Searching crystals that contain nitrogen for a target band gap

We look for a crystal with a band gap of 1.851 eV, give or take 0.200 eV, among 9 crystals that contain nitrogen. The band gap is computed for one candidate after another, with LDA in Elk 10.4.9. We took structures that had already been relaxed with rev-vdW-DF2. The following table gives the known mean atomic mass of each candidate.

```
candidate    structure  mean atomic mass (u)
AgBiHN             R3m                    83
B2SbN            P-6m2                    39
Ba2N              R-3m                    96
Sr2N              R-3m                    63
BN                 R3m                    12
AlBPN            P-6m2                    21
BN            wurtzite                    12
AlN           P6_3/mmc                    20
BN         zinc blende                    12
```

For crystals that contain nitrogen, earlier calculations suggest that the mean atomic mass and the band gap tend to move in opposite directions: a higher mean atomic mass mostly means a smaller band gap. That guides which candidate to try.

Our first calculation is for BN (R3m) and gives 3.909 eV. Being too high, this points towards a higher mean atomic mass. The candidate B2SbN, with a mean atomic mass of 39 u, gives 0.000 eV. The linear estimate from the last two results is a mean atomic mass of about 26 u. We take AlBPN, at 21 u the nearest one left, and get 0.000 eV. Too low a value calls for a lower mean atomic mass. The candidate AlN, with 20 u, is calculated next and gives 1.812 eV. That matches the target of 1.851 eV, and the search ends after four runs.